A step-by-step screen of crystals that contain zirconium for a wanted elastic constant C33

In this example we have 12 crystals that contain zirconium and want to find one whose elastic constant C33 is 507 GPa, within 10 GPa. The elastic constant C33 is calculated for one candidate at a time, using PET-OMAD-S in UPET.

We can draw on earlier calculations here, since they give the formation energy of every candidate. The table that follows summarizes them.

| candidate | formation energy (eV/atom) |
|---|---|
| Zr3Ta2MoC6 (P3m1) | -0.735 |
| ZrTaSi (P4/nmm) | -0.756 |
| ZrZnSb2 (R3m) | 0.110 |
| Zr2TiN3 (I4/mmm) | -1.917 |
| ZrHf2MoN4 (P3m1) | -1.284 |
| Zr3Hf2N5 (R-3m) | -1.969 |
| Zr2Hf2TiN5 (I4mm) | -1.933 |
| ZrBe12 (I4/mmm) | -0.168 |
| ZrTiN2 (P-6m2) | -1.847 |
| Zr3CN (R3c) | -1.204 |
| ZrCu2N2 (P-3m1) | -0.520 |
| ZrTiMo4N6 (P-3m1) | -0.932 |

Earlier results for crystals that contain zirconium show that those with a higher formation energy mostly have a lower elastic constant C33, and we can use this to guide our choice. We begin with ZrTaSi, whose elastic constant C33 comes out as 302 GPa. The result is too low. Following our rule, we turn to ZrTiN2, which has a lower formation energy of -1.847 eV/atom, and obtain 511 GPa. This crystal therefore meets the target of 507 GPa within the tolerance, and the search stops after two runs.